Here the search runs over 12 crystals of space group I4/mmm. The aim is a volume per atom of 13.208 Å³, within 0.800 Å³, and each candidate is calculated separately with MACE-MPA-0 in MACE.

The mean atomic mass is already known for all candidates. It is listed in the following table.

| candidate | mean atomic mass (u) |
|---|---|
| LaIr2Si2 | 115.90 |
| Co2NiSi6 | 38.34 |
| Ba2HfTe4 | 137.65 |
| CaNi2As2 | 61.46 |
| YNi2B2C | 39.99 |
| Ti2Pd | 67.38 |
| Ta2Ag3 | 137.10 |
| La3Hg | 154.33 |
| HfGe3O8 | 43.70 |
| Na2Ti2Sb2O | 57.32 |
| InNiSn | 97.41 |
| Na2Sn5Bi | 106.06 |

Within crystals of space group I4/mmm, earlier results show a higher mean atomic mass mostly paired with a larger volume per atom, and this is what guides the choice here.

1. The first candidate is Ta2Ag3, whose volume per atom comes out as 17.630 Å³.
2. This is too high, so the next candidate should have a lower mean atomic mass: LaIr2Si2, with a mean atomic mass of 115.90 u. It gives 17.773 Å³.
3. With LaIr2Si2 the value moved the wrong way. The mean atomic mass guides the search, but it does not decide everything, and we carry on. Since the value is too high, the next candidate is Na2Sn5Bi, with a lower mean atomic mass of 106.06 u. Its result is 27.195 Å³.
4. Contrary to the rule of thumb, Na2Sn5Bi lies further from the target. Evidently the mean atomic mass is not the whole story, and we continue. To bring the value down, we move to a lower mean atomic mass and take Co2NiSi6, at 38.34 u. The calculation gives 13.082 Å³.

This crystal satisfies the search, which ends here after four runs.